**Which of the crystals that contain nitrogen has the wanted minimum direct gap**

The question is which of 13 crystals that contain nitrogen has a minimum direct gap of 0.611 eV, within 0.100 eV. The minimum direct gap is calculated for one candidate at a time, with LDA in CP2K 2026.2. Before these calculations, the structures were relaxed with another method. That method was PBEsol.

The mean atomic mass of all candidates is already available. It is listed below.

```
candidate,mean atomic mass (u)
Ga2InN3 (P3m1),49.4
YSc3Al2N6 (C2/m),30.1
Zr3N2O3 (Cmc2_1),43.7
Al3Ga2BN6 (Cm),26.3
Na3V6N11 (P4bm),26.4
GaAl3N4 (Cm),25.8
Si3Ge3N8 (Pm),29.6
Si5GeN8 (Cc),23.2
Al4InN5 (Immm),29.3
Sc3AlInN5 (I4mm),34.7
Y2Sc2InN5 (Immm),45.3
Al2Ga3InN6 (R3),38.5
YScAl2N4 (P2/m),30.5
```

For crystals that contain nitrogen, earlier results link mean atomic mass and minimum direct gap. When the mean atomic mass is higher, the minimum direct gap is mostly smaller. This guides the search.

The first crystal tried is Zr3N2O3. The result is 2.787 eV.

This result is too high. A crystal with a higher mean atomic mass is tried next. That is Ga2InN3, with a mean atomic mass of 49.4 u. It gives 0.357 eV.

This is below the target. A lower mean atomic mass should help. Y2Sc2InN5 has a mean atomic mass of 45.3 u, and its result is 0.543 eV.

The result lies within the tolerance. So this is the crystal sought.